To find out at which strain along [001] under uniaxial stress the mean nearest-neighbour distance of In4CuAg (I422) equals 2.8571 Å within 0.0010 Å, a series of PET-MAD-S 1.6 runs was made in UPET 0.3.1. We only have calculations at 0, +1, +2 and +3 %, so those are the settings to choose from.

We start at 0 %, which gives 2.8421 Å. The value so far is too low. Since stretching a crystal usually moves its atoms apart, the next setting to try is +2 %, which gives 2.8571 Å. The run at +2 % gives 2.8571 Å, close enough to 2.8571 Å. That took two runs in total.